## Target minimum direct gap in crystals that contain aluminium

This search looks for a minimum direct gap of 4.7 eV, within 0.2 eV, among 14 crystals that contain aluminium. Each candidate is calculated in turn, using LDA in GPAW 26.7.0. Earlier calculations provide the formation energy for all candidates, as listed here.

| candidate | structure | formation energy (eV/atom) |
|---|---|---|
| LaLuScAlO6 | R3 | -3.7343 |
| YAlO3 | cubic perovskite | -3.6065 |
| Al2InBAs4 | Pm | -0.1486 |
| Al4As3P | Pmm2 | -0.5000 |
| ZnAlBiS4 | I-4 | -0.7001 |
| AlGaO3 | R32 | -2.7816 |
| Al2BP3 | I-4m2 | -0.3310 |
| LaTiAlGeO6 | F-43m | -3.0171 |
| InAlN2 | I-42d | -0.9130 |
| Al2O3 | R-3c | -3.4008 |
| Al3GaAs3P | Pm | -0.4546 |
| LiAlS2 | R-3m | -1.3905 |
| Mg2AlCuSe4 | I-42m | -0.9135 |
| TaAlPb2O6 | P4/mmm | -2.5329 |

For crystals that contain aluminium, earlier results link the two properties. Those with a higher formation energy mostly have a smaller minimum direct gap. The next candidate is chosen on this basis. The first candidate is LaTiAlGeO6. Its minimum direct gap comes out as 2.7 eV. Below the target, so we move to a lower formation energy. LaLuScAlO6 has -3.7343 eV/atom and gives 4.6 eV. This is the crystal the search looked for.